We searched for the biaxial strain in the (001) plane that brings the strain normal to the plane of Pb6Te3SeS2 (Pmmm) to 0.6 % within 0.1 %, using HSE06 in the unnamed code. No setting other than -1.5, -0.75, +0.75 and +1.5 % can be run.

First result: −1.0 %, at +1.5 %. Because a crystal that is stretched in a plane usually gets thinner across it, a result that is too low points to +0.75 %. That run gives −0.5 %. A straight line through the last two runs reaches the target near −0.90 %. The nearest available setting, −0.75 %, gives 0.5 %. This lies close enough to the target of 0.6 %, and the search is complete after three runs.